Which of 15 crystals that contain vanadium has a minimum direct gap of 2.7 eV, within 0.1 eV? To find out, we calculate the minimum direct gap with PBEsol in the unnamed code for one candidate after another. We already have the formation energy of every candidate from earlier calculations. These values are:

```json
[
  {"candidate": "LuV4AgO12", "structure": "P-1", "formation energy (eV/atom)": -2.38},
  {"candidate": "YScV2O8", "structure": "I-4", "formation energy (eV/atom)": -2.99},
  {"candidate": "YV2AlO8", "structure": "I-4", "formation energy (eV/atom)": -2.70},
  {"candidate": "YVO4", "structure": "I4_1/a", "formation energy (eV/atom)": -3.07},
  {"candidate": "TaNbV2O10", "structure": "Pm", "formation energy (eV/atom)": -2.53},
  {"candidate": "K2NbVO6", "structure": "Pm", "formation energy (eV/atom)": -2.43},
  {"candidate": "LuYV2O8", "structure": "I-4", "formation energy (eV/atom)": -3.04},
  {"candidate": "VBiSe4", "structure": "P2_1/m", "formation energy (eV/atom)": -0.32},
  {"candidate": "V2MoO8", "structure": "Cmm2", "formation energy (eV/atom)": -2.17},
  {"candidate": "Li2NbVO6", "structure": "P4/m", "formation energy (eV/atom)": -2.35},
  {"candidate": "Li4TaV2BiO12", "structure": "R3", "formation energy (eV/atom)": -2.14},
  {"candidate": "V3In3N8", "structure": "P-6", "formation energy (eV/atom)": -0.26},
  {"candidate": "TaVO5", "structure": "Pm", "formation energy (eV/atom)": -2.52},
  {"candidate": "Li2NbVO6", "structure": "R-3", "formation energy (eV/atom)": -2.42},
  {"candidate": "Sc2TaVO8", "structure": "I-4", "formation energy (eV/atom)": -3.07}
]
```

For crystals that contain vanadium, earlier results suggest that a higher formation energy usually comes with a smaller minimum direct gap, and the search follows this.

We start with K2NbVO6. Its minimum direct gap is 1.8 eV. The value lies below the target. The next candidate, YVO4, has a lower formation energy of −3.07 eV/atom and yields 2.8 eV. This crystal meets the target of 2.7 eV, and the search stops after two runs.